Candidates from a set of 12 crystals of space group R3m are calculated in turn, with mBJ in VASP, until one has an effective hole mass within 0.06 mₑ of 1.70 mₑ. Relaxation of the structures was done separately, with PBEsol, before the present calculations.

Earlier calculations give the band gap for every candidate. The values are as follows.

| candidate | band gap (eV) |
|---|---|
| ScGaO3 | 4.18 |
| Al2GaIn2N5 | 1.69 |
| Li4CuAuSb2 | 0.33 |
| ScZnInO4 | 3.40 |
| ZnS | 3.84 |
| Ge4PbTe2Se3 | 0.53 |
| Ga3AlAs4 | 1.67 |
| Zn2Cd3Se2S3 | 2.63 |
| ScZn3InO6 | 3.01 |
| ZnSe | 2.89 |
| Zn3Cd2S5 | 2.98 |
| ZnPbSeS | 0.74 |

Earlier results for crystals of space group R3m show that those with a larger band gap mostly have a larger effective hole mass. This guides the choice.

1. Starting with Li4CuAuSb2, the result is 0.15 mₑ.
2. A value below the target calls for a larger band gap. The choice is ScZnInO4, whose band gap is 3.40 eV, and its result is 2.06 mₑ.
3. A straight line through the last two results puts the target at a band gap of about 2.82 eV. Of the remaining candidates, ZnSe is nearest, with 2.89 eV. It gives 0.43 mₑ.
4. The last two results, taken on a straight line, point to a band gap near 3.29 eV. The next candidate is therefore ScZn3InO6, at 3.01 eV, which gives 1.58 mₑ.

The search ends without a match. From the results so far and the rule guiding the search, the wanted crystal should have a band gap between 3.01 eV and 3.40 eV. None of the untried candidates falls in that interval. The closest result was that of ScZn3InO6, at 1.58 mₑ.